Search among crystals of space group Amm2 for a wanted effective electron mass

Of 14 crystals of space group Amm2, which reaches an effective electron mass of 0.39 mₑ (tolerance 0.08 mₑ)? Each candidate is calculated in turn with PBE in VASP 6.6.1.

Known band gap per candidate, taken from previous calculations:

| candidate | band gap (eV) |
|---|---|
| Ba2NbInO6 | 1.8 |
| MgCd3Te4 | 0.9 |
| NaLaHf2Se6 | 0.4 |
| MgZr4ZnO10 | 4.3 |
| Zr2HfSiO8 | 3.5 |
| NbVTl6O8 | 1.9 |
| Ta2NbPO10 | 3.2 |
| MgCd3S4 | 1.5 |
| Mg2ZrTiO6 | 3.0 |
| HfGeO3 | 2.5 |
| Sr2ZrHfO6 | 3.6 |
| K6SbPTe8 | 0.3 |
| Al4As3P | 1.3 |
| MgCd3Se4 | 0.9 |

For crystals of space group Amm2, band gap and effective electron mass have mostly risen together in earlier results: a larger band gap, a larger effective electron mass. Candidates are picked accordingly. Starting with Mg2ZrTiO6, the effective electron mass comes out as 0.53 mₑ. Since the value is above the target, HfGeO3 follows, with its smaller band gap of 2.5 eV. It gives 0.57 mₑ. The result for HfGeO3 moved away from the target, against the rule of thumb. The band gap is not all that counts. A smaller band gap should lower the result. Candidate NbVTl6O8 (1.9 eV) gives 0.72 mₑ. Against the rule of thumb, NbVTl6O8 lands further from the target. The band gap alone does not decide the result. A smaller band gap should lower the result. Candidate Al4As3P (1.3 eV) gives 0.31 mₑ. The target was 0.39 mₑ, and this crystal meets it. Search stopped after four runs.